The task is to find, among 9 crystals that contain titanium, a crystal whose formation energy is −0.5477 eV/atom, to within 0.0900 eV/atom. Each candidate is calculated in turn with PBE in VASP.

Earlier calculations already give the volume per atom of each candidate, as listed in the table below.

| candidate | structure | volume per atom (Å³) |
|---|---|---|
| Ti3Sn | Cmcm | 17.98 |
| TiAl3Co4 | Im-3m | 11.96 |
| ZrTi2Mo2N5 | C2/m | 10.43 |
| ZrTi3 | Imm2 | 18.88 |
| TiNb2RuO8 | P2/m | 11.42 |
| TiTa2Co3 | P-3 | 13.89 |
| Ti2TaPd3Ge3 | Amm2 | 15.93 |
| Sr2HfTiO6 | P4/m | 13.12 |
| TiCrCN | Cm | 9.30 |

For crystals that contain titanium, a larger volume per atom has mostly gone together with a higher formation energy in earlier results. We use this to decide which candidate to try. First we calculate TiNb2RuO8 and obtain −2.3574 eV/atom. Below the target: a larger volume per atom is needed, and Ti2TaPd3Ge3, at 15.93 Å³, gives −0.5725 eV/atom. With this result the search ends: this crystal is the one that was looked for.